# Searching among crystals that contain yttrium for a crystal with a chosen transverse speed of sound

Among 12 crystals that contain yttrium, one with a transverse speed of sound of 2.94 km/s within 0.08 km/s is sought. The calculations use MACE-MPA-0 in MACE, one candidate at a time. For all candidates the mean atomic mass is known in advance, as the table shows.

| candidate | structure | mean atomic mass (u) |
|---|---|---|
| YTaW4 | F-43m | 168 |
| YGa2 | P6/mmm | 76 |
| Y3ScIn2N6 | Pmmm | 52 |
| YGaH2O4 | Pm | 28 |
| LuYAl2O6 | Imm2 | 41 |
| YInSi2O7 | C2 | 34 |
| K2Y2S3O | Pm | 46 |
| YSc2InN4 | R-3m | 44 |
| Y2Pt2SbAs | R3m | 127 |
| Sr2YInSe5 | Cmc2_1 | 86 |
| YPbPO | P4/mmm | 86 |
| Y6MoO12 | R-3 | 43 |

For crystals that contain yttrium, earlier results indicate that transverse speed of sound mostly falls where mean atomic mass is higher. The search uses this to pick candidates.

For the first candidate, YGaH2O4, the transverse speed of sound comes out at 3.27 km/s.

Since the result is above the target, K2Y2S3O is chosen next for its higher mean atomic mass of 46 u. Its result is 2.87 km/s.

Being within the tolerance, this crystal concludes the search.